The task is to pick out, from 9 crystals of space group I-42d, one with a lattice parameter c of 8.22 Å within 0.08 Å. The candidates are calculated singly with SCAN in GPAW.

The mean atomic mass is already known for every candidate and is listed below.

| candidate | mean atomic mass (u) |
|---|---|
| BeGeP2 | 35.90 |
| GaCuS2 | 49.35 |
| AlCuSe2 | 62.12 |
| GaAuS2 | 82.70 |
| NaGaS2 | 39.21 |
| LiAlSe2 | 47.97 |
| B2CS | 16.42 |
| CuBSe2 | 58.07 |
| B2TeC | 40.31 |

Among crystals of space group I-42d, a higher mean atomic mass has mostly gone with a larger lattice parameter c in earlier results, so that is our guide here.

We began with CuBSe2, whose lattice parameter c comes out at 9.64 Å.

To bring the value down to the target, we chose a crystal with a lower mean atomic mass, namely BeGeP2 at 35.90 u. The result is 10.40 Å.

The result for BeGeP2 moved away from the target, against the rule of thumb, so the mean atomic mass is not all that matters. We carry on with the search. To bring the value down to the target, we chose a crystal with a lower mean atomic mass, namely B2CS at 16.42 u. The result is 8.19 Å.

That matches the target of 8.22 Å, so this crystal is our answer and the search is done.